To find which of 10 crystals of two elements has a mean nearest-neighbour distance of 1.8780 Å within 0.0200 Å, I calculated the mean nearest-neighbour distance for one candidate at a time with PET-OMat-S in UPET.

Here are the candidates with their mean atomic mass, which is known beforehand.

```
candidate  structure  mean atomic mass (u)
TiZn       CsCl type                    57
SiGe            R-3m                    50
CoCu         WC type                    61
ZnCu           Fd-3m                    64
NiRu            P2/m                    80
LaSb2           Cmce                   127
Cu4O3       I4_1/amd                    43
CuRu            Cmmm                    82
Al5W          P6_322                    53
MgTe       rock salt                    76
```

A rule of thumb from earlier work on crystals of two elements: where the mean atomic mass is higher, the mean nearest-neighbour distance is mostly larger. This guides the choice here. The calculation for ZnCu, the first candidate, gives 2.5637 Å. To bring the value down, the next candidate needs a lower mean atomic mass. That is Cu4O3, with 43 u, which gives 1.8774 Å. So this crystal is the one, found after two runs.